The target is a band gap of 0.27 eV for PbS (rock salt), with a tolerance of 0.02 eV. The setting to be varied is the isotropic strain. All runs use LDA in the unnamed plane-wave code. Calculations are available only at the following settings: -0.5, 0, +1.5, +2, +2.5 and +3 %.

The first run, at +1.5 %, gives 0.23 eV.
So far the value is too low. To learn which way to go, we calculate at +2 % as well. This gives 0.28 eV.
This lies within the tolerance of the target, so the search ends.
An interpolation between the runs places the exact value of 0.27 eV at about +1.900 %.